Calculations in GPAW with LDA give the band gap of one candidate at a time. The search covers 14 crystals that contain phosphorus. The target is 1.09 eV, within 0.06 eV. The geometry was not relaxed here. That step used PBE beforehand. For every candidate, the mean atomic mass is known in advance:

```
candidate	mean atomic mass (u)
Ca6SbPCl6 (P4/mmm)	43.28
In2SbP (P3m1)	95.59
Ti3P2Te3 (P-62m)	73.54
Al5GaAs5P (Pm)	50.85
AlGaAsP (Cm)	50.65
Al4As3P (Cm)	45.46
Ca2PF (R-3m)	32.53
HfCo3P2 (P6/mmm)	69.54
CaPd2P2 (I4/mmm)	62.97
CuP2 (P2_1/c)	41.83
AlP (zinc blende)	28.98
Ga2SbP (Pmn2_1)	73.05
GaIn3P4 (P-43m)	67.26
AlIn5P2N4 (Cm)	59.92
```

A rule from earlier results applies to crystals that contain phosphorus. Those with a higher mean atomic mass mostly have a smaller band gap. So the mean atomic mass guides the choice.

The search begins with GaIn3P4. It gives 0.42 eV. Below target, so the search turns to a lower mean atomic mass. AlGaAsP has 50.65 u and gives 1.07 eV. With 1.07 eV, AlGaAsP meets the target. In total, two runs were made.